## Finding the right biaxial strain in the (0001) plane for a target mean nearest-neighbour distance of Mg2ZnO3 (P-3m1)

For Mg2ZnO3 (P-3m1), which biaxial strain in the (0001) plane brings the mean nearest-neighbour distance to 1.9859 Å, give or take 0.0030 Å? We find out by running PBEsol in VASP. Only the settings -1, 0, +1 and +2 % can actually be computed here.

We start at 0 % and get 2.0072 Å. So far the result is too high. We know that stretching a crystal usually moves its atoms apart. That points us to -1 %, and this run gives 1.9875 Å. That is within the tolerance, so the search ends here after two runs.